The task is to find, among 11 crystals that contain magnesium, a crystal whose formation energy lies within 0.070 eV/atom of -0.335 eV/atom. Candidates are calculated one after the other with SevenNet-l3i5 in SevenNet 0.13.0. The following table lists the volume per atom of each candidate, taken from earlier calculations.

\begin{tabular}{lrr}
\hline
candidate & structure & volume per atom (Å³) \\
\hline
MgZn2CdO4 & Pm & 13.440 \\
Mg2Sn2As3 & R3m & 23.916 \\
MgZnO2 & P4/mmm & 9.945 \\
MgGa2O4 & spinel & 10.793 \\
MgIrP2 & R3m & 20.656 \\
Mg2GeSnO6 & C2/m & 10.420 \\
Mg2Cu3Au & R-3m & 15.620 \\
MgZnCdS3 & P3m1 & 23.084 \\
Mg6Si2B & P-62m & 17.970 \\
Mg2Zn3O5 & C2/m & 9.990 \\
EuMg2Bi2 & P-3m1 & 31.943 \\
\hline
\end{tabular}

Since earlier results for crystals that contain magnesium show a larger volume per atom mostly going with a higher formation energy, the volume per atom is used to guide the choice.

The search starts with MgZnO2, which gives a formation energy of -2.002 eV/atom.

The result lies below the target. The next candidate therefore has a larger volume per atom: Mg2Sn2As3, at 23.916 Å³, which gives -0.222 eV/atom.

The last two results, joined by a straight line, point to a volume per atom of about 23.029 Å³. Running MgZnCdS3 (23.084 Å³), the nearest remaining, gives -0.940 eV/atom.

The search stops without a match. Based on the values obtained so far, a suitable crystal would need a volume per atom from 23.084 Å³ to 23.916 Å³, and no remaining candidate has one in that range. Of the crystals computed, Mg2Sn2As3 came nearest, with -0.222 eV/atom.